Search over strain along [100] under uniaxial stress for the mean nearest-neighbour distance of In8CuAg3 (C222)

At which strain along [100] under uniaxial stress does In8CuAg3 (C222) have a mean nearest-neighbour distance of 2.8513 Å? Tolerance 0.0007 Å. Runs use r2SCAN in VASP. Settings are limited to -2.4, -1.6, -0.8 and 0 %. Other values cannot be run.

At 0 % the value is 2.8600 Å. The result is too high. From physics, stretching a crystal usually moves its atoms apart. So the search goes to -0.8 %. It gives 2.8544 Å.

By a straight line through the last two points, the target lies at about -1.24 %. The run at -1.6 %, the closest setting available, gives 2.8511 Å. That is within the tolerance. We stop here.